This report tracks a search for the strain along [010] under uniaxial stress that brings the uniaxial stress of GeSnO4 (Cmmm) to 6.02 GPa within 1.00 GPa, using rigid-ion Morse in LAMMPS. The available settings are limited to -3, -1.5, +1.5 and +3 %.

We start at +3 % and obtain 12.13 GPa. So far the result is too high, and more stretching needs more tensile stress. The search therefore moves to -1.5 %, giving -7.49 GPa. The last two runs, joined by a straight line, point to about +1.6 %. The nearest setting available is +1.5 %, which gives 6.46 GPa. The result meets the target of 6.02 GPa within tolerance, and the search is complete.